# Cd2SeS (P3m1): share of S replaced by Te required for a target lattice parameter c

The share of S replaced by Te is sought at which Cd2SeS (P3m1) has a lattice parameter c of 6.927 Å, within 0.020 Å, using calculations with PBEsol in VASP. No settings other than 0, 25, 50, 75 and 100 % were accessible to the calculations.

A first calculation at 50 % gives 7.067 Å. The value is too high, but one run cannot show the direction. A second run at 0 % gives 6.884 Å. The results at 0 % and 50 % bracket the target. A run at 25 %, between the two, gives 6.974 Å. Neither 0 % nor 25 %, adjacent among the available settings, gives a result within the tolerance, although the target of 6.927 Å lies between them. The better of the two is 0 %, with 6.884 Å. A straight line through both results meets the target at roughly 12 %.